Which of 8 sheets that contain arsenic has an electron affinity of 4.000 eV, within 0.030 eV, is settled here by calculating the candidates one after another with PBE0@PBE in GPAW. Structural relaxation had already been done with PBE, and the calculations use those structures.

From earlier calculations, the band gap is available for every candidate. These values appear in the table that follows.

| candidate | band gap (eV) |
|---|---|
| As2Se3 | 1.8 |
| SiGe5As3P3 | 2.8 |
| As2S3 | 2.4 |
| Ge2AsP | 2.8 |
| Si5GeAs3P3 | 3.0 |
| Bi2As4Te3Se6 | 1.7 |
| As2Te3 | 1.5 |
| SiGeAsP | 2.9 |

Earlier results for sheets that contain arsenic show that those with a larger band gap mostly have a smaller electron affinity. This guides the choice among the candidates.

For SiGeAsP, the first candidate, the electron affinity comes out as 3.323 eV. Too low a result points to a smaller band gap, and As2Se3, at 1.8 eV, is calculated next, yielding 4.064 eV. The result is too high, so the next candidate should have a larger band gap: SiGe5As3P3, at 2.8 eV, which gives 3.313 eV. Since the value is too low, a crystal with a smaller band gap is chosen next. This is As2S3, with 2.4 eV, and it gives 3.998 eV. This crystal is therefore the one that was sought.